**Finding a target minimum direct gap among crystals with the spinel structure that contain oxygen**

Among 8 crystals with the spinel structure that contain oxygen, we look for a minimum direct gap of 2.9 eV. A deviation of up to 0.1 eV is accepted. Candidates are calculated one by one with LDA, using CP2K. Here is the volume per atom for each candidate, taken from earlier calculations.

| candidate | volume per atom (Å³) |
|---|---|
| CaIn2O4 | 14.0 |
| In2CdO4 | 13.7 |
| Ga2CdO4 | 11.3 |
| CdAl2O4 | 10.3 |
| ZnAl2O4 | 9.2 |
| ZnGa2O4 | 10.2 |
| Mg2SnO4 | 11.0 |
| MgAl2O4 | 9.3 |

Among crystals with the spinel structure that contain oxygen, earlier results link volume per atom and minimum direct gap: those with a larger volume per atom mostly have a smaller minimum direct gap. This helps us pick.

We calculate MgAl2O4 first. It gives 5.3 eV. The result is above the target. Next: a crystal with a larger volume per atom, namely In2CdO4 (13.7 Å³). Result: 1.0 eV. From a straight line through the two most recent points, a volume per atom of about 11.8 Å³ is expected to meet the target. Among those left, Ga2CdO4 (11.3 Å³) is nearest, and its result is 1.9 eV. This is too low. So the next crystal should have a smaller volume per atom. We take ZnGa2O4, with volume per atom 10.2 Å³. It gives 2.8 eV. This crystal meets the target of 2.9 eV. The search ends after four runs.